The question is at which biaxial strain in the (100) plane the mean nearest-neighbour distance of SiGeSn (Imm2) reaches 2.463 Å, within 0.003 Å. I answered it with calculations using r2SCAN in VASP. Runs were only possible at -1.6, -0.8, 0, +0.8 and +1.6 %, so the answer is limited to those points.

First try: 0 %, which gives 2.479 Å. The value so far is too high. Since stretching a crystal usually moves its atoms apart, the next setting to try is -1.6 %, which gave 2.451 Å. From a linear estimate through the last two runs, the target should be near -0.91 %. The closest available setting, -0.8 %, gives 2.464 Å. That matches 2.463 Å within tolerance, so the search is done.

For reference, this table lists every run from the steps above, in order.

| strain (%) | mean nearest-neighbour distance (Å) |
|---|---|
| 0 | 2.479 |
| -1.6 | 2.451 |
| -0.8 | 2.464 |